Calculations with PET-MAD-S 1.6 in UPET are used to search 12 crystals of space group I4/mmm for one whose density comes to 4.771 g/cm³, allowing a deviation of 0.200 g/cm³, with one candidate calculated at a time. The mean atomic mass of each candidate is already known and is listed in the table below.

| candidate | mean atomic mass (u) |
|---|---|
| ZnPb2H6 | 54 |
| Nb4SiCN2 | 55 |
| NbMo2 | 95 |
| BaZn2As2 | 84 |
| BaGe2P2 | 69 |
| SrLaBi | 145 |
| Ta2Nb2Al10CuAg | 62 |
| In2AgAu11Sn2 | 171 |
| Sc3AlN4 | 27 |
| SnPb2TeSe2 | 136 |
| K4Br2O | 47 |
| Ba3Zr2Te7 | 124 |

Among crystals of space group I4/mmm, a higher mean atomic mass has mostly gone together with a higher density in earlier results, which provides a guide for the search.

The search opens with BaZn2As2, for which the density comes to 6.014 g/cm³. With the value too high, the next choice is BaGe2P2, which has a lower mean atomic mass of 69 u and gives 4.782 g/cm³. The search therefore ends with this crystal, which matches the target of 4.771 g/cm³ after two runs.